Locating a given maximum zone-centre phonon frequency without LO shift among crystals of space group P3m1

To identify which of 14 crystals of space group P3m1 had a maximum zone-centre phonon frequency without LO shift of 688.70 cm⁻¹ within 30.00 cm⁻¹, the candidates were calculated individually with PBEsol in the unnamed code.

Values of the volume per atom for each candidate were available from earlier calculations and are listed in the following table.

| candidate | volume per atom (Å³) |
|---|---|
| Ta2NbVC2 | 13.0 |
| AlGaBN3 | 9.3 |
| GaAuPdSn | 19.2 |
| Al2In4PN5 | 15.1 |
| AlAsN2 | 13.6 |
| Cd3HgSe4 | 28.3 |
| Ta3NbN2 | 13.3 |
| TiAl2Cu | 14.9 |
| SiGe11 | 22.5 |
| Pb4TeSe2S | 36.1 |
| Zn3CdS4 | 20.5 |
| Cd4TeSe2S | 28.7 |
| Li2BrCl | 22.3 |
| Cu6TeSeS4 | 18.3 |

The choice of candidates was guided by earlier results for crystals of space group P3m1, in which the maximum zone-centre phonon frequency without LO shift was mostly lower where the volume per atom was larger.

Starting with Zn3CdS4, the calculation gave 341.44 cm⁻¹.

As the value fell short of the target, the next candidate was AlGaBN3, whose volume per atom was smaller at 9.3 Å³. The result was 1078.41 cm⁻¹.

By a linear estimate from the two latest results, the target corresponds to a volume per atom of about 15.2 Å³. The closest remaining candidate, Al2In4PN5 at 15.1 Å³, yielded 708.24 cm⁻¹.

This result identified the crystal that had been sought, after three runs.